We search for the thickness of a film with (110) faces that brings the density of states near the Fermi level of MnGa (P4/mmm) to 0.857 states/eV per atom, within 0.009 states/eV per atom, using PBEsol calculations in VASP. Calculations are available only at 5.7, 7.6, 9.4 and 11.3 Å.

A first run at 7.6 Å gives 0.785 states/eV per atom. This lies below the target. To find the direction, a second run is made at 9.4 Å, which gives 0.711 states/eV per atom.

The wrong direction was taken. On the other side, 5.7 Å gives 0.858 states/eV per atom. The result meets the target of 0.857 states/eV per atom within tolerance, so the search stops here, after three runs.